# Determination of the thickness of a film with (010) faces that gave Zr3TiN2 (Amm2) the wanted mean nearest-neighbour distance

For Zr3TiN2 (Amm2), the thickness of a film with (010) faces was sought at which the mean nearest-neighbour distance equalled 2.176 Å to within 0.002 Å. All runs used r2SCAN in the unnamed plane-wave code. Only the settings 3.8, 7.7, 11.5 and 15.4 Å were available for runs.

A first calculation at 11.5 Å returned 2.172 Å. This was too low. With only one run, the direction was not yet known, so a second run was made at 3.8 Å. It gave 2.147 Å. Since the step had gone the wrong way, the next run was made at 15.4 Å, giving 2.177 Å. That value lay within the tolerance, and the search was closed.